Calculations with PBE in VASP 6.6.1 serve to locate the pressure at which SiGe2Sn (P3m1) reaches a volume per atom of 25.113 Å³, within 0.100 Å³. Only the settings 0, 1.5, 3 and 6 GPa were available for the runs.

With the setting at 0 GPa, the first result is 25.720 Å³. It is known that pressure lowers the volume per atom. With the current value too high, this points to 1.5 GPa, and the result there is 25.082 Å³. This is within the tolerance, and the search ends after two runs. For exactly 25.113 Å³, interpolation between the runs gives about 1.43 GPa.